What we want is the share of Sn replaced by Si at which Sn (diamond) has a maximum zone-centre vibration frequency of 172.9 cm⁻¹, give or take 20.0 cm⁻¹. To find it, we run PET-OMAD-S calculations in UPET. The runs available to us cover 0, 12.5, 62.5, 75 and 100 %, and nothing in between.

Our first run is at 100 %, and it returns 506.0 cm⁻¹. Look at where we started: an end of the range, and the value was already too high. Only one direction is left, so we go to 75 %, which gives 452.4 cm⁻¹. Right direction, but not far enough yet. Next is 62.5 %, further along, with 418.1 cm⁻¹.

Still short of the target after that step, so the next run goes further, to 12.5 %. It gives 296.3 cm⁻¹. That went the right way but not far enough, so we go on to 0 %, which gives 183.2 cm⁻¹. Close enough to 172.9 cm⁻¹, and the search ends after five runs.

Now lining up the runs in the order they were made gives the following table.

| share replaced (%) | max. vibration at Γ (cm⁻¹) |
|---|---|
| 100 | 506.0 |
| 75 | 452.4 |
| 62.5 | 418.1 |
| 12.5 | 296.3 |
| 0 | 183.2 |